We have 9 crystals with the wurtzite structure to choose from. We want one with a density of 6.09 g/cm³, give or take 0.10 g/cm³. Each candidate is calculated in turn with RPBE+D3(BJ) in GPAW.

For each candidate we already know the mean atomic mass. The table lists it.

| candidate | mean atomic mass (u) |
|---|---|
| AlN | 20.49 |
| ZnS | 48.72 |
| InAs | 94.87 |
| CdSe | 95.69 |
| GaAs | 72.32 |
| GaP | 50.35 |
| ZnO | 40.69 |
| SiC | 20.05 |
| CdS | 72.23 |

To choose, we use what earlier results show for crystals with the wurtzite structure. Those with a higher mean atomic mass mostly have a higher density as well.

First up is SiC, with a density of 3.44 g/cm³.

The result is too low. We move to a higher mean atomic mass and take InAs (94.87 u). It gives 6.15 g/cm³.

So the search ends here, after two runs. This is the crystal we wanted.